# A search of crystals that contain tin by effective electron mass

The question is which of 13 crystals that contain tin has an effective electron mass of 0.29 mₑ, within 0.01 mₑ. I calculated the effective electron mass for one candidate at a time, with PBEsol in SIESTA.

Earlier calculations give the minimum direct gap of each candidate. Here they are:

```json
[
  {"candidate": "Si2Ge3SnN8 (C2)", "minimum direct gap (eV)": 2.09},
  {"candidate": "Zr2SnPb3O9 (Cm)", "minimum direct gap (eV)": 2.86},
  {"candidate": "Ba3Hf2SnO9 (P-3m1)", "minimum direct gap (eV)": 4.49},
  {"candidate": "HfSnO4 (P4/nbm)", "minimum direct gap (eV)": 2.64},
  {"candidate": "SnO2 (P6_422)", "minimum direct gap (eV)": 1.87},
  {"candidate": "Mg2ZrSnO6 (I4/m)", "minimum direct gap (eV)": 2.15},
  {"candidate": "ZnCdSnO4 (Pmc2_1)", "minimum direct gap (eV)": 0.72},
  {"candidate": "LiGaSnS4 (I-4)", "minimum direct gap (eV)": 2.22},
  {"candidate": "HfSi2SnO8 (I-4)", "minimum direct gap (eV)": 2.88},
  {"candidate": "SiGe2SnO8 (P2)", "minimum direct gap (eV)": 1.70},
  {"candidate": "ZrSnPb2O6 (P4/mmm)", "minimum direct gap (eV)": 2.33},
  {"candidate": "K2SnF4 (I4/mmm)", "minimum direct gap (eV)": 2.29},
  {"candidate": "Hf2SnPb3O9 (P3m1)", "minimum direct gap (eV)": 2.94}
]
```

The choice was guided by earlier results for crystals that contain tin. In those, a larger minimum direct gap mostly came with a larger effective electron mass.

SiGe2SnO8 came first. Its effective electron mass is 0.22 mₑ. The result is below the target. I moved to a crystal with a larger minimum direct gap, Mg2ZrSnO6 with 2.15 eV. It comes out at 0.31 mₑ. The last two results, on a straight line, reach the target at a minimum direct gap near 2.05 eV. Among the candidates left, Si2Ge3SnN8 is nearest with 2.09 eV. It comes out at 0.29 mₑ. So this is the crystal that meets 0.29 mₑ.